Crystals that contain aluminium screened by minimum direct gap

The question was which of 10 crystals that contain aluminium had a minimum direct gap of 3.1 eV, within 0.1 eV. It was answered by PBEsol+D3 calculations in GPAW 26.7.0, one candidate after another. The crystal structures had been relaxed with r2SCAN before these calculations. Known values of mean atomic mass for the candidates are listed below.

| candidate | mean atomic mass (u) |
|---|---|
| AlGa2P3 (Cm) | 43.2 |
| Al3GaAsP3 (Pmm2) | 39.8 |
| Al3InAsP3 (Pmm2) | 45.5 |
| AlP (zinc blende) | 29.0 |
| AlIn3AsP3 (P3m1) | 67.4 |
| AlGa2As3 (Cm) | 65.2 |
| InAlSb2 (R3m) | 96.3 |
| Al2CdS4 (I-4) | 42.1 |
| Al2SbP (R3m) | 51.7 |
| AlSb (zinc blende) | 74.4 |

Candidates were chosen using a trend seen in earlier results for crystals that contain aluminium, where a higher mean atomic mass mostly came with a smaller minimum direct gap. The search started from Al3InAsP3, which gave 1.5 eV. To raise the value, a lower mean atomic mass was needed. Al3GaAsP3, with a mean atomic mass of 39.8 u, came next and gave 1.4 eV. Contrary to the rule of thumb, Al3GaAsP3 took the value further from the target. The mean atomic mass alone did not decide the outcome, and the search went on. To raise the value, a lower mean atomic mass was needed. AlP, with a mean atomic mass of 29.0 u, came next and gave 3.1 eV. This was the crystal that had been looked for, and the search ended after three runs.